Candidates from a set of 13 crystals of the Cu3Au type that contain palladium are calculated one at a time with PET-OMAD-S in UPET, until one shows a minimum optical phonon frequency of 138.25 cm⁻¹ within 2.00 cm⁻¹.

Each candidate's mean atomic mass, known in advance, appears in the table below.

```
candidate  mean atomic mass (u)
AuPd3                    129.06
Cu3Pd                     74.26
LuPd3                    123.56
TiPd3                     91.78
Pd3Sn                    109.49
LaPd3                    114.54
ScPd3                     91.05
MgPd3                     85.89
Pd3Pb                    131.62
YPd3                     102.04
InPd3                    108.52
Cd3Pd                    110.91
LiPd3                     81.55
```

Among crystals of the Cu3Au type that contain palladium, a higher mean atomic mass mostly goes with a lower minimum optical phonon frequency in earlier results. We use this trend to choose the next candidate. The search begins with LiPd3, which yields 150.58 cm⁻¹. To bring the value down, we select TiPd3, whose mean atomic mass of 91.78 u is higher, and obtain 139.38 cm⁻¹. With this result, the search finds the crystal that matches the target of 138.25 cm⁻¹.